**Which of the crystals of space group Cm has the wanted minimum direct gap?**

We look for a crystal among 13 crystals of space group Cm whose minimum direct gap is 1.425 eV, within 0.030 eV. The minimum direct gap is calculated with r2SCAN+rVV10, using VASP 6.6.1, for one candidate after the other.

Earlier calculations give the volume per atom for every candidate, as shown in the following table.

```
candidate     volume per atom (Å³)
Sc6Sn3Te11Se                  30.5
Al3InB2N6                     11.6
Mo2Te3S                       24.0
SrSn3O4                       17.4
Sn8TeO7                       22.5
TiSn2Se2S4                    23.1
Cd4Te3S                       32.1
Mo4Se7S                       20.4
PtSn2Se3S3                    23.2
Sn8TeS7                       25.9
CdSn5O6                       16.9
Sn8TeSe7                      28.0
YSc4InN6                      12.2
```

Earlier results for crystals of space group Cm show that those with a larger volume per atom mostly have a smaller minimum direct gap. We use this to guide the choice of the next candidate.

A first calculation for Cd4Te3S gives 0.795 eV. That is too low. Moving to a smaller volume per atom, we take SrSn3O4, whose volume per atom is 17.4 Å³. Its result is 1.127 eV. Since the result is below the target, we look for a smaller volume per atom. Al3InB2N6, at 11.6 Å³, gives 1.407 eV. That is close enough to 1.425 eV, and the search among the crystals is complete.